### Adjusting biaxial strain in the (001) plane in Ir2SiGe (P2_1) until the in-plane stress matches the target

Target for Ir2SiGe (P2_1): an in-plane stress of 4.00 GPa, within 0.40 GPa. I change the biaxial strain in the (001) plane and calculate each setting with PBE in VASP. I can only run the calculations at -1.5, -0.75, +0.75 and +1.5 %.

First setting tried: +0.75 %. Result: 2.08 GPa. The current value is too low, and more stretching needs more tensile stress. That points me to +1.5 %, which came out at 4.04 GPa.

Good enough: the result is within tolerance, and I made two runs in total. Interpolated between the runs, the setting for exactly 4.00 GPa is about +1.485 %.